The density of ZnAg2SiS4 (I-4) is to be brought to 4.36 g/cm³, within 0.01 g/cm³, by choice of the biaxial strain in the (001) plane. Runs at several settings are calculated with HSE06 in VASP 6.6.1. Runs can be performed at the following settings only: -4.5, -3, -1.5 and 0 %.

A starting run at 0 % yields 4.32 g/cm³.

Because stretching a crystal usually lowers its density, a value that is too low indicates on which side the next setting should lie. The setting -1.5 % was taken and yielded 4.36 g/cm³.

Since the tolerance is satisfied, the search stops at this point, after two runs.